The aim is to find the pressure at which the maximum zone-centre phonon frequency without LO shift of AlGaAsP (Pmc2_1) reaches 437 cm⁻¹, to within 1 cm⁻¹. This is answered with PBEsol calculations in VASP. Only the settings 0, 0.5, 1, 1.5 and 2 GPa are available for these runs.

Run one is made at 1.5 GPa and gives 441 cm⁻¹.

That is too high, but which way to go is not yet known from one run. A trial at 1 GPa gives 437 cm⁻¹.

This is within tolerance of the target, so the search ends here.